This search looked for a Fermi velocity of 2.9 ×10⁵ m/s, within 0.2 ×10⁵ m/s, among 8 crystals that contain beryllium. The Fermi velocity was computed candidate by candidate with WC in FLEUR. Structure relaxation had been done earlier with PBEsol.

For all candidates, the mean atomic mass was known beforehand:

\begin{tabular}{lr}
\hline
candidate & mean atomic mass (u) \\
\hline
BeTe (NiAs type) & 68.31 \\
BeNi (CsCl type) & 33.85 \\
BeCo2Si (Heusler) & 38.74 \\
BeFeNiSi (F-43m) & 37.91 \\
BeCo2Ge (Heusler) & 49.88 \\
BePd (CsCl type) & 57.72 \\
BeAu (CsCl type) & 102.99 \\
BeTe (rock salt) & 68.31 \\
\hline
\end{tabular}

The choice of candidates followed a trend seen in earlier results for crystals that contain beryllium: where the mean atomic mass was higher, the Fermi velocity was mostly higher as well.

The first candidate was BeTe (NiAs type), with a calculated Fermi velocity of 5.8 ×10⁵ m/s.

Above target, so the search moved to a lower mean atomic mass: BeCo2Ge (49.88 u) gave 2.9 ×10⁵ m/s.

This was the crystal sought, and the search for 2.9 ×10⁵ m/s ended after two runs.